## Protocol: the biaxial strain in the (10-10) plane needed for a target volume per atom of AlGa2N3 (P3m1)

The question is at which biaxial strain in the (10-10) plane the volume per atom of AlGa2N3 (P3m1) reaches 11.295 Å³, within 0.020 Å³. I answer it with PET-MAD-S 1.6 calculations in UPET 0.3.1. I can run the calculations only at the following settings: -1.6, -0.8, 0, +0.8 and +1.6 %.

My first calculation is at 0 %, with a result of 11.055 Å³.

The result so far is too low. Since stretching a crystal usually gives it more volume, I move to +0.8 %, which gives 11.181 Å³.

The linear estimate from the last two runs is about +1.52 %. The closest setting is +1.6 %. It gives 11.306 Å³.

The result lies within the tolerance. I end the search after three runs.